## Finding the pressure that gives NbNiSi (half-Heusler) a chosen change in volume per atom

This section describes a search for the pressure that brings the change in volume per atom of NbNiSi (half-Heusler) to -2.1 %, within a tolerance of 0.1 %. All runs used LDA in GPAW 26.7.0. Runs could be performed only at 1.5, 3, 4.5 and 6 GPa.

A first run at 3 GPa gives -1.4 %. The result is too high, but with only one point the direction of change is unknown. A second run at 1.5 GPa gives -0.7 %.

The linear estimate based on the last two runs is about 4.5 GPa. At 4.5 GPa, the nearest setting available, the result is -2.1 %. The result falls within the tolerance, which completes the search after three runs.